# Which crystal to pick among crystals of space group P3m1 for a target elastic constant C13

Using PBE in VASP, the elastic constant C13 was calculated for one candidate at a time, to find which of 9 crystals of space group P3m1 reaches 22.92 GPa, within 1.00 GPa.

For reference, here is the mean nearest-neighbour distance of every candidate, taken from previous calculations.

```
candidate   mean nearest-neighbour distance (Å)
ZnCd2HgSe4                                 2.62
Cd2AsI                                     2.71
ZnCd2HgS4                                  2.49
ZnCdHgS3                                   2.47
YAlP2                                      2.47
Cd4TeSe2S                                  2.67
Al3SbPN                                    2.19
MgCd3S4                                    2.53
MgZn3Te2S2                                 2.50
```

Among crystals of space group P3m1, a larger mean nearest-neighbour distance has mostly gone with a lower elastic constant C13 in earlier results, and the search uses this.

1. The search begins with YAlP2, which gives 48.01 GPa.
2. That is too high, so a crystal with a larger mean nearest-neighbour distance comes next: Cd4TeSe2S, with a mean nearest-neighbour distance of 2.67 Å. It gives 30.19 GPa.
3. A straight-line estimate through the last two results lands at a mean nearest-neighbour distance of about 2.75 Å. Since Cd2AsI, at 2.71 Å, is closest among the rest, it was run next and gave 4.23 GPa.

The search ends without a crystal to report. Its rule and the results so far say the mean nearest-neighbour distance should lie between 2.67 Å and 2.71 Å, yet every candidate left untried falls outside that range. The nearest result was 30.19 GPa, for Cd4TeSe2S. The target had been 22.92 GPa, and three runs were made in total.